# Selection of a crystal of prescribed effective hole mass from crystals that contain oxygen

Objective: one of 8 crystals that contain oxygen with an effective hole mass of 3.0 mₑ, to within 0.1 mₑ. Method: revPBE in GPAW 26.7.0, one candidate per run. Geometries were taken from a preceding r2SCAN relaxation. Previously calculated band gaps for all candidates are as follows.

```
candidate          band gap (eV)
Y3BiSe2O4 (Amm2)            1.79
ZrHf2GeO8 (Pmm2)            4.05
Ti2SnPb3O9 (Cm)             2.37
HfTi3O8 (Pmmm)              1.89
LaAl2Cu3O6 (C2/m)           2.01
ZrTi3O8 (Pmmm)              1.88
Ti3GeO8 (Pmmm)              1.47
ZrHfTiGeO8 (Pm)             3.45
```

Candidates are ordered using a trend found earlier for crystals that contain oxygen, in which a larger band gap mostly goes with a larger effective hole mass.

The first calculation, for ZrTi3O8, yields 2.4 mₑ. The result is too low. Next is a crystal with a larger band gap: Ti2SnPb3O9, with 2.37 eV. It gives 0.7 mₑ. For Ti2SnPb3O9, the deviation from the target increased against expectation. Band gap alone does not determine the outcome. With the result too low, the search moved to a larger band gap: ZrHf2GeO8 (4.05 eV), which gave 3.2 mₑ. This is above the target, so the next candidate has a smaller band gap: ZrHfTiGeO8, with a band gap of 3.45 eV. It gives 3.0 mₑ. As this result lies within tolerance of the target value, this crystal is the one sought.